This entry records the search for the share of Ta replaced by Nb at which the longitudinal speed of sound of TaB2 (P6/mmm) reaches 8.454 km/s, within 0.100 km/s. Each run is a PET-OMAD-S calculation performed in UPET. Calculations are available only at the following settings: 0, 33.3, 66.7 and 100 %.

The first run, at 33.3 %, gives 6.956 km/s.

The result lies below the target. To establish the direction of the trend, a second run is performed at 100 %, with the result 8.462 km/s. This is close enough to the target of 8.454 km/s to satisfy the tolerance. The search therefore ends, having required two runs.